## Finding the biaxial strain in the (001) plane that gives SrTiO3 (cubic perovskite) a chosen minimum direct gap

Which biaxial strain in the (001) plane gives SrTiO3 (cubic perovskite) a minimum direct gap of 2.17 eV, within 0.01 eV? To find out, we calculate the minimum direct gap with PBE in FLEUR at several settings. We did not relax the structures with the same method: that step had already been done with PBEsol. Only the settings 0, +1.5, +3 and +4.5 % are open to calculation, and no values in between can be tried.

The search opens with a run at +4.5 %, which gives 2.04 eV.

Starting at an end of the range gave a value that was too low. That leaves a single direction to search in, and the next choice is +3 %. It yields 2.11 eV.

Drawing a straight line through the last two results, we expect the target at roughly +1.7 %. We run at +1.5 %, the closest available setting, and obtain 2.17 eV.

The search is finished, since this value is close enough to 2.17 eV. It took three runs.